For CdS (wurtzite), we seek the biaxial strain in the (11-20) plane at which the minimum direct gap comes to 1.012 eV within 0.006 eV, using PBEsol calculations in Quantum ESPRESSO 7.5. Calculations are available only at 0, +0.5, +1 and +1.5 %, so the answer must be chosen from these settings.

At +1.5 %, the starting point, the result is 0.932 eV. The value from the first run, made at a limiting setting, falls below the target. The search therefore continues on the only side left, where +1 % gives 0.974 eV. A linear estimate from the last two results puts the target at about +0.55 %, so the run is made at +0.5 %, the closest setting available, and gives 1.013 eV. With this result inside the tolerance, the search stops.